We want to find the biaxial strain in the (100) plane at which BiSbAs2O10 (P-1) has a band gap of 0.84 eV, give or take 0.01 eV. To get there we run WC calculations in SIESTA. The list of possible settings is short: -2, -1, 0, +1 and +2 %. Nothing outside that list can be run.

We begin at 0 %, which gives 0.98 eV. That is too high, and from one run we can't tell which way to go. So we try -2 % as well, which gives 1.03 eV. We moved away from the target there. So the next run is on the other side, at +2 %, and gives 0.85 eV. That falls within the tolerance, so we are done.

To keep track, this is the full list of runs, in the order they were done.

<table>
<tr><th>strain (%)</th><th>band gap (eV)</th></tr>
<tr><td>0</td><td>0.98</td></tr>
<tr><td>-2</td><td>1.03</td></tr>
<tr><td>2</td><td>0.85</td></tr>
</table>